We want to find the biaxial strain in the (001) plane at which Ti3Al5 (Pmmm) has a mean nearest-neighbour distance of 2.740 Å, give or take 0.001 Å. The runs use r2SCAN in VASP. You can choose from -1.5, 0, +1.5 and +3 %. Other settings cannot be run.

We start at +1.5 % and get 2.761 Å. Running 0 % next gives 2.752 Å. This setting was chosen because the value was too high and stretching a crystal usually moves its atoms apart. Going by a straight line through the two latest results, the target should be at roughly -2.0 %. So we take -1.5 %, the nearest available, and obtain 2.740 Å. This meets the target within the tolerance. The search took three runs in total.